Which share of Ge replaced by C gives SiGe (zinc blende) a mean nearest-neighbour distance of 2.389 Å, within 0.030 Å? Runs with PBEsol in VASP settle this. Restrict the search to 0, 25, 50, 75 and 100 %, since these are the only settings at which runs can be carried out.

The first run, at 100 %, gives 1.888 Å. Since the first run was already at an end of the range and came out too low, all remaining settings lie on one side. 75 % is next and gives 1.991 Å. Since the last step did not go far enough, 50 % is tried next, giving 2.055 Å. Not far enough yet. Going on to 0 % gives 2.399 Å. That lies within the tolerance, and the search is complete after four runs.